Our aim was to find a candidate among 15 crystals that contain tungsten with a shear modulus within 4.00 GPa of 102.08 GPa. The calculations were done one crystal at a time in MACE 0.3.16 with MACE-MPA-0.

We start from the volumes per atom of the candidates, which were calculated before:

| candidate | volume per atom (Å³) |
|---|---|
| HfVIrWO8 (Pmmm) | 11.8 |
| Co2W2BAs (Pmn2_1) | 11.7 |
| W2Mo2Si7Ge (Pm) | 13.7 |
| Nb3WSi8 (Immm) | 14.3 |
| Ta7WSi2C6 (Cm) | 12.6 |
| Ta4Co2WMo (P4/mmm) | 15.6 |
| NaCrWS4 (P2/m) | 20.2 |
| Ta5Cr2WN8 (C2/m) | 10.2 |
| TiNbWN3 (Pm) | 10.1 |
| Al7Ir3WMo (P312) | 14.7 |
| TaW2N3 (P-62c) | 10.1 |
| Nb3W2Mo (P3m1) | 16.9 |
| ZrWSiC (R3m) | 14.2 |
| TaW3 (P4_2/mmc) | 16.8 |
| Nb3Ir4WSi4 (Pm) | 14.7 |

For crystals that contain tungsten, a larger volume per atom usually goes along with a lower shear modulus, based on earlier results. This helped us choose the next candidate. First we calculated Co2W2BAs: 111.51 GPa. This is higher than we want, so we went to Ta7WSi2C6, whose volume per atom of 12.6 Å³ is larger. We get 101.18 GPa. Since this is within the tolerance of the target, we can stop here.